At which biaxial strain in the (001) plane does the density of TiW (Cmmm) come to 12.228 g/cm³, within 0.020 g/cm³? I settle this with MACE-MPA-0 calculations in MACE. I can run the calculations only at the following settings: -3, -2, -1 and 0 %.

Run 1 is at 0 %. It gives 11.970 g/cm³.

The last run left the value too low. Given that stretching a crystal usually lowers its density, the next setting should be −2 %. With it I get 12.228 g/cm³.

This is within the tolerance, so I stop here.